Locating a target maximum atomic spin moment for Mn2HgIr4Ge (R-3m) by scanning the biaxial strain in the (0001) plane

For Mn2HgIr4Ge (R-3m), the biaxial strain in the (0001) plane giving a maximum atomic spin moment of 3.660 μB within 0.010 μB is sought through PBE calculations in CP2K 2026.2. We considered exclusively the values -3, -1.5, 0, +1.5 and +3 %.

We start at +3 % and obtain 3.870 μB.

Here the first setting, taken from one end of the range, gave too high a result. Consequently, the search moves to 0 %, which gives 3.772 μB.

The linear estimate from the last two runs is about -3.4 %. At -3 %, nearest to it, the result is 3.664 μB.

This lies within the tolerance of the target, so the search ends after three runs.